The task: among 10 elemental crystals, find one with a minimum optical phonon frequency of 82.61 cm⁻¹, within 5.00 cm⁻¹. Each candidate is calculated in turn with r2SCAN in the unnamed plane-wave code. Below is the mean nearest-neighbour distance of each candidate, taken from earlier calculations.

| candidate | structure | mean nearest-neighbour distance (Å) |
|---|---|---|
| Sc | hcp | 3.230 |
| Rh | hcp | 2.677 |
| Sn | hcp | 3.338 |
| C | Cmcm | 1.524 |
| Si | P6_3/mmc | 2.353 |
| Te | P3_121 | 2.827 |
| Si | I4/mmm | 2.344 |
| Y | hcp | 3.554 |
| Pb | hcp | 3.509 |
| Ti | P6/mmm | 2.700 |

We can use a trend here. Earlier results for elemental crystals show that the minimum optical phonon frequency is mostly lower where the mean nearest-neighbour distance is larger. This points to the next candidate. We start with Rh. The result is 150.61 cm⁻¹. Too high. We move to a larger mean nearest-neighbour distance and pick Sn (3.338 Å). The result is 12.08 cm⁻¹. Next comes a linear estimate: a mean nearest-neighbour distance of about 3.001 Å. That points to Te, whose mean nearest-neighbour distance is 2.827 Å. It gives 81.62 cm⁻¹. Close enough. This is the crystal with a result near 82.61 cm⁻¹, and no more candidates are needed.